Which of 9 point defects in crystals that contain silicon has a substitution energy of 2.5 eV, within 0.2 eV? We answer this by calculating one candidate at a time with HSE06 in the unnamed code. The following table gives, for each candidate, the distance to the site's neighbours as found in earlier calculations.

```json
[
  {"candidate": "Mg2Si", "crystal structure": "antifluorite", "defect": "Sn-doped, cell of 48 atoms", "mean distance to neighbours (Å)": 2.852},
  {"candidate": "Ta5Si3", "crystal structure": "I4/mcm", "defect": "In-doped, cell of 32 atoms", "mean distance to neighbours (Å)": 2.852},
  {"candidate": "SiC", "crystal structure": "zinc blende", "defect": "Mg-doped, cell of 54 atoms", "mean distance to neighbours (Å)": 2.098},
  {"candidate": "CoSi2", "crystal structure": "fluorite", "defect": "Nb-doped, cell of 24 atoms", "mean distance to neighbours (Å)": 2.339},
  {"candidate": "Ni3Si", "crystal structure": "Cu3Au type", "defect": "Bi-doped, cell of 32 atoms", "mean distance to neighbours (Å)": 2.584},
  {"candidate": "TaSi4C5", "crystal structure": "P3m1", "defect": "Bi-doped, cell of 40 atoms", "mean distance to neighbours (Å)": 2.399},
  {"candidate": "Zr3SiGe2N8", "crystal structure": "Imm2", "defect": "In-doped, cell of 28 atoms", "mean distance to neighbours (Å)": 2.242},
  {"candidate": "Sc5Si3", "crystal structure": "P6_3/mcm", "defect": "Ti-doped, cell of 48 atoms", "mean distance to neighbours (Å)": 2.770},
  {"candidate": "WMoSi2Ge2", "crystal structure": "Amm2", "defect": "Zr-doped, cell of 36 atoms", "mean distance to neighbours (Å)": 2.710}
]
```

Among point defects in crystals that contain silicon, a larger distance to the site's neighbours mostly goes with a lower substitution energy, as earlier results show. We use this to choose which candidate to calculate. The first candidate is Mg-doped SiC. Its substitution energy comes out as 5.0 eV. That is too high, so a crystal with a larger distance to the site's neighbours is next: Bi-doped TaSi4C5, with a distance to the site's neighbours of 2.399 Å. It gives 4.6 eV. The value exceeds the target. A candidate with a larger distance to the site's neighbours is Zr-doped WMoSi2Ge2 (2.710 Å), and its result is 0.1 eV. Joining the two latest results by a straight line, we expect the target near a distance to the site's neighbours of 2.544 Å. We take Bi-doped Ni3Si, whose distance to the site's neighbours of 2.584 Å is nearest, and obtain 2.6 eV. The search is complete: this is the crystal we were after, found after four runs.